For 13 crystals of space group C2/m, the aim is to find one with a Debye temperature of 272 K (tolerance 7 K). The Debye temperature was obtained one candidate at a time, using MEAM in LAMMPS.

The mean atomic mass is already known for every candidate and is listed below.

| candidate | mean atomic mass (u) |
|---|---|
| CoCu4 | 63 |
| Co5Pd3 | 77 |
| Ni5Pd2 | 72 |
| CoPt | 127 |
| Co3Pd | 71 |
| Cu6Pt | 82 |
| Cu2Pd5 | 94 |
| MnFe2Co | 56 |
| MnCoNi6 | 58 |
| Ni5Pt | 81 |
| Cu5Pt | 85 |
| Ni5Pd | 67 |
| MnFe6 | 56 |

The choice was guided by a trend seen in earlier results for crystals of space group C2/m: a higher mean atomic mass mostly comes with a lower Debye temperature.

1. A first calculation for Co3Pd yields 532 K.
2. Too high a value is obtained, so the search moves to a higher mean atomic mass. Cu2Pd5, at 94 u, gives 276 K.

The result lies within tolerance, so this is the crystal being searched for.